## Finding the wanted minimum direct gap among crystals of space group Cm

Which of 10 crystals of space group Cm has a minimum direct gap of 2.63 eV, within 0.07 eV? We calculate the minimum direct gap for one candidate at a time with LDA in VASP. The crystal structures were relaxed with r2SCAN+rVV10 before these calculations. The mean atomic mass needs no new calculation. Its values for all candidates are:

| candidate | mean atomic mass (u) |
|---|---|
| Mo4Te5S3 | 93.2 |
| CuCNO | 26.4 |
| NaCNO | 16.3 |
| PtSn2Se3S3 | 85.1 |
| AgCNO | 37.5 |
| WMoTeSe3 | 107.4 |
| GeBiSbTe4 | 130.5 |
| WMoTe4 | 131.7 |
| WMo3Te5S3 | 100.5 |
| W2Mo2TeSe7 | 103.3 |

Earlier results for crystals of space group Cm suggest a rule. Those with a higher mean atomic mass mostly show a smaller minimum direct gap, and this steers the choice.

For Mo4Te5S3, the first candidate, the calculation gives 0.84 eV. Since the value is below the target, the next choice is AgCNO, whose mean atomic mass is lower at 37.5 u. The result is 2.20 eV. Drawing a straight line through the last two results gives a mean atomic mass of about 19.9 u for the target. Next, then, is NaCNO (16.3 u), with 4.48 eV. A straight line through the last two results puts the target at a mean atomic mass of about 33.5 u. Of those left, CuCNO comes nearest (26.4 u), and it gives 2.63 eV. With this result the target of 2.63 eV is met, and the search among the crystals is complete.